## Searching films that contain manganese for a chosen net spin moment per atom

Using LDA in SIESTA, we calculate the net spin moment per atom of 13 films that contain manganese one at a time until one reaches 0.408 μB, within 0.050 μB. All structures here are relaxed beforehand with PBEsol. Previous calculations supply the density of states near the Fermi level for all candidates, which the table shows.

```
candidate,crystal structure,film,DOS within 0.2 eV of the Fermi level (states/eV per atom)
MnCoAs(100),Pmm2,12.4 Å,0.88
MnCoSi(010),Pnma,7.2 Å,0.77
MnSi(001),P2_13,9.0 Å,0.65
MnCoNiPt(110),Pmm2,8.5 Å,1.29
MnAlGe(100),P4/nmm,7.7 Å,0.71
VMnO4(100),Cmmm,9.4 Å,0.49
MnNiSb(110),half-Heusler,8.2 Å,0.40
MnRh2Sn(110),Heusler,8.8 Å,0.60
NbMn(010),Cmmm,6.7 Å,1.25
MnFeNi2(110),Pmmm,6.0 Å,1.32
Mn2Al3B10(10-11),–,"10 Å, Mn at the surface",0.34
MnFe2Ni3(001),P2/m,6.1 Å,1.29
Mn3Sn(0001),P6_3/mmc,4.2 Å,1.62
```

Earlier results on films that contain manganese point to a trend: where the density of states near the Fermi level is higher, the net spin moment per atom is mostly larger. This trend guides the choice.

We start with MnFeNi2(110), whose net spin moment per atom comes out at 1.722 μB.

That is too high, so we turn to a crystal with a lower density of states near the Fermi level: Mn2Al3B10(10-11), with 0.34 states/eV per atom. It gives 0.390 μB.

This is the crystal we are looking for, so the search stops here.